Which of 13 crystals of three elements has a maximum zone-centre phonon frequency without LO shift of 600.30 cm⁻¹, within 20.00 cm⁻¹? The maximum zone-centre phonon frequency without LO shift is calculated with SevenNet-l3i5+D3(BJ) in SevenNet 0.13.0 for one candidate at a time. The candidates and their known mean atomic masses are as follows.

```
candidate  structure  mean atomic mass (u)
Ga3SbO6           R3                    43
GdBrO         P4/nmm                    84
NaLi7O4           Cm                    11
WSnS4          P-6m2                    72
LuScO3           R3m                    54
Ga6SeS5           Cm                    55
MgTiO3          C2/m                    24
BaTa2O6         Pbam                    66
HfPtS4          P2/m                    84
Cd2AsCl          R3m                    84
Rb3Cr2Cl9   P6_3/mmc                    49
ZnSnO3           R3m                    46
Cd2SeS           R3m                    84
```

Since earlier results for crystals of three elements mostly pair a higher mean atomic mass with a lower maximum zone-centre phonon frequency without LO shift, the candidates are chosen accordingly.

The first candidate is Ga6SeS5, whose maximum zone-centre phonon frequency without LO shift comes out as 325.44 cm⁻¹. Since the value is too low, NaLi7O4 is chosen next for its lower mean atomic mass of 11 u. It yields 646.34 cm⁻¹. By a linear estimate, a mean atomic mass of about 17 u should meet the target. Among the remaining crystals, MgTiO3 lies nearest with 24 u. Its result is 851.81 cm⁻¹. Against the rule of thumb, MgTiO3 moved the value away from the target. The mean atomic mass alone does not decide the result, and the search continues. To bring the value down, a crystal with a higher mean atomic mass is needed. LuScO3, with 54 u, gives 602.48 cm⁻¹. The value matches 600.30 cm⁻¹ within the tolerance, so this is the crystal sought.